Finding the strain along [0001] under uniaxial stress at which MgZnO2 (P3m1) reaches a target band gap

In this protocol the strain along [0001] under uniaxial stress is varied until the band gap of MgZnO2 (P3m1), calculated with WC in Elk, matches 1.58 eV within 0.01 eV. All calculations start from crystal structures that had been relaxed beforehand with PBE. Runs are available at 0, +1.2, +2.4 and +3.6 % and at no other setting.

At 0 %, the starting point of the search, the result is 1.64 eV. The extreme setting used in the first run produced a value that was too high, which leaves only one side of the range open. The run with +1.2 % follows and gives 1.61 eV. Drawing a straight line through the two most recent results, we estimate that the target is reached near +2.4 %. We therefore run at +2.4 %, the closest available setting, and obtain 1.58 eV. The target of 1.58 eV is thus met within the tolerance, which concludes the search.